# Reaching a set band gap in MoSeS (R3m) by adjusting the number of layers

Which number of layers brings the band gap of MoSeS (R3m) to 1.77 eV, give or take 0.09 eV? The answer comes from r2SCAN calculations in GPAW 26.7.0. Before these calculations, the crystal structures had been relaxed with PBE+D3(BJ). The data set covers 1, 2, 3 and 4 layers and no intermediate settings.

Starting at 3 layers gives a value of 0.37 eV. The value is below the target. With only one run, the direction is not yet known, so 1 layer is tried next and gives 1.76 eV. Since this lies within the tolerance of the target, no further runs are needed.